Tuning the mean nearest-neighbour distance of Zn2BeTeSe2 (P3m1) by thickness of a film with (11-20) faces

At which thickness of a film with (11-20) faces does Zn2BeTeSe2 (P3m1) reach a mean nearest-neighbour distance of 2.300 Å, within 0.002 Å? We answer this with HSE06 calculations in the unnamed code. We can run at 4, 6, 8 and 9.9 Å only.

At 8 Å, the first result is 2.332 Å. That is too high, and one run does not show which way to go, so a second run follows at 4 Å. It gives 2.300 Å. This lies within the tolerance of the target, so the search ends after two runs.